Tuning the ionisation energy of SiC (wurtzite) by thickness of a hydrogen-capped film with (10-10) faces

Calculations with optB88-vdW in CP2K were used to determine at which thickness of a hydrogen-capped film with (10-10) faces the ionisation energy of SiC (wurtzite) came to 5.041 eV, within 0.007 eV. Before these calculations, the structures had been relaxed using PBE. Only the settings 5.4, 8, 10.7 and 13.4 Å were available for the runs.

The search began at 10.7 Å, which gave 5.057 eV. The value lay above the target, but one run did not indicate the direction of change. A second run at 5.4 Å gave 5.177 eV. The change had been in the wrong direction, so 13.4 Å, on the opposite side, was tried next and gave 5.040 eV. Since this fell within the tolerance, the search stopped after three runs.